The goal is a refractive index of 3.68, with a tolerance of 0.05, among 11 crystals of space group P-3m1. We work through them one by one with PBE+D3(BJ) calculations in VASP. The table below lists the band gap for every candidate, taken from earlier calculations.

```
candidate  band gap (eV)
Al2S3               1.03
ZrSn2S6             0.89
CdH2O2              1.66
Li2MgO2             5.24
SnPb3I8             2.00
MgB2F8              8.20
MgB2Cl8             3.52
CaH2O2              4.31
MgB2H8              4.76
WMoSe4              0.76
MgB2Br8             2.12
```

We can lean on what is known for crystals of space group P-3m1. There, those with a larger band gap have mostly shown a lower refractive index, and this guides the choice. We start with SnPb3I8, and its refractive index comes out at 2.54. The result is below the target, so we pick a crystal with a smaller band gap, namely WMoSe4 at 0.76 eV, and get 3.70. Since the result is within the tolerance of the target value, this is the crystal we wanted.